Target: an electron affinity of 3.79 eV, within 0.07 eV. The candidates are 10 sheets that contain molybdenum. Their electron affinity is calculated one by one with r2SCAN+D3(BJ) in the unnamed plane-wave code. The table below shows the mean nearest-neighbour distance for each candidate. These values come from earlier calculations.

```
candidate          form  mean nearest-neighbour distance (Å)
WMoTe4     single layer                               2.7204
MoTeSe     single layer                               2.5983
VMoO5          2 layers                               1.7099
Mo5Te2Se8      2 layers                               2.5471
WMo2S6     single layer                               2.4013
WMoTe2S2   single layer                               2.5068
WMoO4          3 layers                               2.0178
CdMoTeO6       2 layers                               1.8602
MoSeS          3 layers                               2.4400
WMoSe2S2       5 layers                               2.4421
```

Earlier results cover sheets that contain molybdenum. In them, a smaller electron affinity usually accompanies a larger mean nearest-neighbour distance. That trend guides which candidate comes next.

1. Mo5Te2Se8 is calculated first. Its electron affinity is 3.92 eV.
2. The result is above the target. So a crystal with a larger mean nearest-neighbour distance comes next: MoTeSe, at 2.5983 Å. It yields 3.82 eV.

The match is found. The search ends here, after two runs.